**Candidates from crystals that contain indium with a target minimum direct gap**

Which of 14 crystals that contain indium has a minimum direct gap of 2.505 eV, within 0.100 eV? The minimum direct gap is calculated for one candidate at a time with PBE0@PBE in GPAW 26.7.0. Before these calculations, all structures were relaxed with PBEsol. The table below lists the mean atomic mass already known for each candidate.

| candidate | structure | mean atomic mass (u) |
|---|---|---|
| GaInB2N4 | I-4 | 32.8 |
| Al3Ga2InN6 | P3m1 | 34.9 |
| AlInAs2 | R3m | 72.9 |
| NaInS2 | Pna2_1 | 50.5 |
| InAgPt3O8 | R3m | 72.0 |
| AlIn3O6 | R3 | 46.7 |
| InBO3 | R-3c | 34.7 |
| Ga5InAs3P3 | Pm | 65.1 |
| AlIn2Sb3 | I-4m2 | 103.7 |
| AgInTe2 | I-42d | 119.5 |
| Ga3InP4 | P3m1 | 56.0 |
| GaIn3P4 | P-43m | 67.3 |
| AlGa4InAs6 | Cm | 72.5 |
| Ba2InSbSe5 | Cmc2_1 | 100.7 |

Among crystals that contain indium, a higher mean atomic mass mostly goes with a smaller minimum direct gap, according to earlier results. The search uses this.

1. The first candidate is Ga5InAs3P3, with a calculated minimum direct gap of 2.163 eV.
2. The result falls short of the target. Next is a crystal with a lower mean atomic mass, Ga3InP4 (56.0 u), which gives 2.377 eV.
3. From the last two points, a linear estimate points to a mean atomic mass of roughly 50.6 u. NaInS2, with 50.5 u, is the nearest candidate left. Its result is 3.846 eV.

The search stops here with no match. For the mean atomic mass, the results so far and the search rule give a range of 50.5 u to 56.0 u, which contains no untried candidate. In total, three runs were made, and the closest was Ga3InP4 with 2.377 eV.